This section determines the strain along [110] under uniaxial stress at which BP (zinc blende) has a volume per atom of 11.70 Å³, within 0.02 Å³, using optPBE-vdW in VASP. For this search, the permitted settings are -2, -1, 0, +1 and +2 % and no others.

The search begins at +2 %, which gives 12.07 Å³. So far the value is too high. Since stretching a crystal usually gives it more volume, the next setting lies on the side that corrects this, and +1 % gives 11.98 Å³. The last two runs, joined by a straight line, point to about −2.1 %. Taking the nearest setting, −2 %, gives 11.69 Å³. This lies within the tolerance, and the search ends here.